**Picking one of the crystals of space group R-3m that contain selenium to match a Young's modulus**

Among 11 crystals of space group R-3m that contain selenium, I searched for a Young's modulus of 58.09 GPa within 1.00 GPa, running PBEsol in Quantum ESPRESSO for one candidate at a time.

Known volumes per atom from earlier calculations, per candidate:

| candidate | volume per atom (Å³) |
|---|---|
| MgCdSe2 | 21.39 |
| LiYSe2 | 22.22 |
| YTlSe2 | 27.73 |
| LiSbSe2 | 22.38 |
| MgZnSe2 | 19.30 |
| KYSe2 | 28.02 |
| K4SeS | 34.42 |
| LiInSe2 | 21.06 |
| NaYSe2 | 24.93 |
| InAgSe2 | 21.64 |
| RbScSe2 | 26.58 |

In crystals of space group R-3m that contain selenium, the volume per atom and Young's modulus have mostly moved in opposite directions in earlier results: a larger volume per atom, a lower Young's modulus. That is used to pick the next candidate.

First candidate: LiYSe2, with a Young's modulus of 70.29 GPa. Since the value is too high, a larger volume per atom is needed. NaYSe2, with 24.93 Å³, gives 65.65 GPa. From a straight-line estimate the target should lie at a volume per atom of about 29.35 Å³. Next is KYSe2 (28.02 Å³), giving 61.64 GPa. The result is too high. K4SeS, whose volume per atom is 34.42 Å³ and so larger, gives 24.17 GPa. Result after four runs: no hit. Based on the values so far and the search rule, the crystal being sought should have a volume per atom between 28.02 Å³ and 34.42 Å³, but none of the untried candidates falls in that range. Closest was KYSe2 at 61.64 GPa.